We want to find, among 16 crystals of three elements, one with a maximum zone-centre phonon frequency without LO shift of 239.1 cm⁻¹, give or take 20.0 cm⁻¹. I calculate the maximum zone-centre phonon frequency without LO shift with PET-OMAD-S in UPET for one candidate after the other. Here is the mean nearest-neighbour distance of each candidate, as known from earlier calculations:

| candidate | mean nearest-neighbour distance (Å) |
|---|---|
| Pb3BiN (Pm-3m) | 2.730 |
| TaNbB2 (P4/mmm) | 2.288 |
| TaNbMo2 (Cmm2) | 2.714 |
| Ti2SiGe (P2/m) | 2.603 |
| WSiC2 (R3m) | 1.924 |
| ScCuSn (half-Heusler) | 2.662 |
| VMo3C2 (Pc) | 2.051 |
| Ga3InSb4 (R3m) | 2.665 |
| Mg2TeSe (I-42d) | 2.633 |
| In2PN (R3m) | 2.267 |
| Y2InN3 (Immm) | 2.382 |
| LiAl2Pt (Heusler) | 2.614 |
| ScAl2Sb3 (P-6m2) | 2.841 |
| GaAlP2 (I-42d) | 2.360 |
| MoSiGe (I4mm) | 2.618 |
| Ga7BAs8 (Pm) | 2.329 |

What helps here is that, for crystals of three elements, earlier results show a larger mean nearest-neighbour distance mostly going with a lower maximum zone-centre phonon frequency without LO shift. I picked candidates on that basis.

1. First came Pb3BiN. Its maximum zone-centre phonon frequency without LO shift came out at 69.8 cm⁻¹.
2. That is too low, so the next candidate has a smaller mean nearest-neighbour distance: Ti2SiGe, with 2.603 Å. It gave 358.2 cm⁻¹.
3. The linear estimate from the last two results is a mean nearest-neighbour distance of about 2.655 Å. The remaining candidate nearest to that is ScCuSn, at 2.662 Å, and it gave 230.7 cm⁻¹.

Since that is close enough to 239.1 cm⁻¹, this crystal is the one the search was meant to find, and the search ends after three runs.